## Search over thickness of a film with (010) faces for a wanted density of states near the Fermi level of FeB4 (Pnnm)

Calculations with PBEsol in SIESTA were used to find the thickness of a film with (010) faces at which FeB4 (Pnnm) has a density of states near the Fermi level of 0.22 states/eV per atom, within 0.01 states/eV per atom. The settings at which runs are possible are limited to 5.3, 7.9, 10.5 and 13.2 Å.

At 7.9 Å, the first run gave 0.33 states/eV per atom.

Too high a value was obtained, and one run does not show which way to go. A second run at 10.5 Å gave 0.31 states/eV per atom.

The direction was right but the step too short, so the search went on to 13.2 Å, which gave 0.22 states/eV per atom.

This lies within the tolerance, and the search was stopped after three runs.